This section determines the pressure at which the volume per atom of InCu3PdBi (P-6m2) equals 16.9 Å³ to within 0.1 Å³, using PBE calculations in VASP. Calculations can be carried out only at 0, 2, 4 and 8 GPa.

The first run, at 0 GPa, gives 17.6 Å³.

The current value is too high. It is known that pressure lowers the volume per atom. The search therefore moves to 2 GPa, which yields 17.2 Å³.

From a linear estimate based on the last two runs, the target lies at about 3.5 GPa. The next run is therefore made at 4 GPa, the nearest available setting, and gives 16.9 Å³.

With this result inside the tolerance, the search ends.